**Screening crystals with the zinc-blende structure for a chosen value of the band gap**

Which of 12 crystals with the zinc-blende structure has a band gap of 0.63 eV, within 0.08 eV, is settled here by calculating the candidates one after another with PW91 in GPAW 26.7.0. Values of the volume per atom, known from earlier calculations, are collected below for all candidates.

| candidate | volume per atom (Å³) |
|---|---|
| HgTe | 36.64 |
| GeSn | 29.78 |
| SiPb | 30.81 |
| BN | 5.94 |
| AlAs | 23.50 |
| InP | 26.24 |
| AlSb | 29.94 |
| InAs | 29.41 |
| ZnTe | 29.22 |
| CdTe | 35.71 |
| CdO | 16.75 |
| ZnS | 20.08 |

Within crystals with the zinc-blende structure, earlier results show that the band gap is mostly smaller where the volume per atom is larger. This tendency guides the selection. The first candidate is AlAs, with a band gap of 1.51 eV. The result is too high, so the next candidate should have a larger volume per atom: ZnTe, at 29.22 Å³, which gives 1.09 eV. According to a linear estimate from the last two results, the target lies at a volume per atom of about 35.48 Å³. Among those left, CdTe is nearest (35.71 Å³) and gives 0.59 eV. Here the tolerance is met, and this crystal is the one that was looked for.